# Tuning the density of LaNbO4 (C2/c) by pressure

The aim of this series is to determine at which pressure the density of LaNbO4 (C2/c) reaches 6.38 g/cm³, within 0.02 g/cm³. Calculations with PBEsol in VASP 6.6.1 are used to answer this. The runs are restricted to 0, 4, 8 and 12 GPa, and no other settings are available.

The initial run was made at 0 GPa and produced 6.04 g/cm³. It is established that pressure raises the density. Given that the value so far is too low, the next setting to examine is 4 GPa, and its result is 6.22 g/cm³. A straight line through the last two runs reaches the target at about 7.6 GPa. The nearest available setting is 8 GPa, which gave 6.38 g/cm³. The result is within the tolerance, so no further runs are required.